The density of Ge3As4 (I-43d) is to be brought to 5.25 g/cm³, within 0.01 g/cm³, by adjusting the biaxial strain in the (001) plane. All runs use r2SCAN in GPAW 26.7.0. Results can be obtained at -1.6, -0.8, 0, +0.8 and +1.6 %. Intermediate or additional settings are not available.

At 0 %, the initial calculation yields 5.29 g/cm³. At this stage the result is too high. It is known that stretching a crystal usually lowers its density. The search therefore moves to +0.8 %, where the value is 5.27 g/cm³. From the last two runs, a linear estimate puts the target at approximately +1.60 %. The nearest setting that can be used is +1.6 %, which gives 5.24 g/cm³. The value is sufficiently close to the target of 5.25 g/cm³, and the search is complete after three runs.